The biaxial strain in the (0001) plane at which the density of MoN (NiAs type) reaches 9.09 g/cm³ within 0.02 g/cm³ is sought. It is determined by PET-OMAD-S calculations with UPET 0.3.1. Runs are restricted to -2, -1, 0, +1 and +2 %, and no other settings can be used.

The first run, at 0 %, gives 9.34 g/cm³.

It is known that stretching a crystal usually lowers its density. With the current value too high, +2 % was therefore chosen next, and 9.10 g/cm³ was obtained.

Since the target is reached within the tolerance, the search is complete.